The search covers 11 crystals that contain oxygen and seeks a band gap of 1.977 eV, within 0.200 eV. Each step is one G0W0@PBE calculation in VASP 6.6.1. Relaxation of the structures was done first, with PBE.

The mean atomic mass of each candidate is already known:

| candidate | mean atomic mass (u) |
|---|---|
| Na2H2SO (Pm) | 16.01 |
| HfSiSn2O8 (C2/m) | 47.67 |
| In2O3 (R-3c) | 55.53 |
| PbCO3 (R3m) | 53.44 |
| LaAlO3 (cubic perovskite) | 42.78 |
| SiO2 (P3_221) | 20.03 |
| LiTaO3 (cubic perovskite) | 47.18 |
| ZrHfO4 (R-3m) | 55.62 |
| NaLiNb2O6 (R3) | 31.17 |
| Zr2GeO6 (C2) | 39.01 |
| HgAs2O6 (P-31m) | 49.60 |

Since earlier results for crystals that contain oxygen mostly pair a higher mean atomic mass with a smaller band gap, the search is guided by the mean atomic mass.

First candidate: NaLiNb2O6, with 4.747 eV. To lower the result, the next crystal has a higher mean atomic mass: HgAs2O6, 49.60 u, giving 1.888 eV. After two runs, HgAs2O6 meets the target with 1.888 eV.